For PdPtSi (P-62m), we searched for the share of Si replaced by Ge at which the formation energy equals -0.5510 eV/atom to within 0.0100 eV/atom, using PET-OMat-S as implemented in UPET 0.3.1. The setting can take only the values 0, 33.3, 66.7 and 100 %, and no other values were available for the calculations.

At 0 %, the first calculation yields -0.7170 eV/atom.

Because the first run was made at an extreme setting and its value came out too low, the search can move in one direction only. With 66.7 %, the result is -0.5573 eV/atom. The result falls within the tolerance, which completes the search after two runs.